The search covers 12 crystals that contain sodium, looking for a formation energy of -2.3778 eV/atom with a tolerance of 0.1000 eV/atom. Each candidate is calculated separately with r2SCAN in VASP 6.6.1. The table below lists the mean nearest-neighbour distance of every candidate, taken from earlier calculations.

```
candidate   structure  mean nearest-neighbour distance (Å)
CsRbNaYCl6      F-43m                                2.861
Na4SnO3            Cc                                2.166
Na2Mg3P2S      P4/mmm                                2.617
NaTaAs2          R-3m                                2.711
KNaAg4S3           Cm                                2.630
NaTaO2       P6_3/mmc                                2.192
NaLaZr2O6       I-42m                                2.182
NaLi2Sb       Heusler                                2.945
Na2PbClF6       Fm-3m                                2.387
Na2TaNbO6        P4mm                                2.050
NaLaZrHfO6         Cm                                2.135
NaAgCl2         P-3m1                                2.780
```

Earlier results show a trend among crystals that contain sodium: the mean nearest-neighbour distance and the formation energy mostly rise together, so a larger mean nearest-neighbour distance points to a higher formation energy. The candidates are chosen accordingly. First, KNaAg4S3 is calculated, giving a formation energy of -0.5594 eV/atom. The value is too high, which points to a smaller mean nearest-neighbour distance. The next candidate, NaLaZrHfO6 at 2.135 Å, gives -3.5662 eV/atom. A straight line through the last two results puts the target at a mean nearest-neighbour distance of about 2.331 Å. Of the remaining candidates, Na2PbClF6 comes nearest with 2.387 Å and gives -1.8319 eV/atom. With the result above the target, the search moves to a smaller mean nearest-neighbour distance and takes NaTaO2 (2.192 Å), which gives -2.4733 eV/atom. This is the crystal sought, and the search ends.